Matching a wanted bulk modulus with one of the crystals that contain arsenic

We look for a bulk modulus of 45.6 GPa, within 3.0 GPa, among 12 crystals that contain arsenic, calculating one candidate at a time with PET-OMAD-S in UPET 0.3.1. We start from the volume per atom values of the candidates, which come from earlier calculations:

```
candidate       structure  volume per atom (Å³)
Ga4In4Bi4Sb3As        R3m                 32.37
Pd2BiAs             P-6m2                 19.64
Ta4As3P                C2                 16.67
Al5As3P2               Cm                 21.86
CdHgAs4              F222                 25.07
Al5GaAs2N4           P3m1                 13.96
Mg4Ag4SbAs3         P-43m                 20.56
Na4Mg3ZnAs4         I-42m                 22.05
Al5SbAs4             Imm2                 24.02
AlSb3As3P              Pm                 23.03
In2SbAs              P3m1                 31.38
Mg6AsP2Br3            R32                 24.66
```

Earlier results show a rule for crystals that contain arsenic: if the volume per atom is larger, the bulk modulus is mostly lower. The choice follows this rule. The first candidate is Al5GaAs2N4, with a bulk modulus of 122.4 GPa. Too high. We pick a crystal with a larger volume per atom, AlSb3As3P (23.03 Å³), and get 48.7 GPa. Draw a straight line through the last two results: it reaches the target at a volume per atom of about 23.41 Å³. Among those left, Al5SbAs4 with 24.02 Å³ is nearest. Its result is 62.9 GPa. This is a step in the wrong direction: Al5SbAs4 breaks the rule of thumb. More than volume per atom matters here, and we keep looking. To come down, we choose CdHgAs4, whose volume per atom is larger, at 25.07 Å³. Its result is 39.5 GPa. This lies below the target. A crystal with a smaller volume per atom comes next, namely Mg6AsP2Br3 (24.66 Å³), and the result is 44.4 GPa. That is close enough to the target of 45.6 GPa, so this crystal is the answer.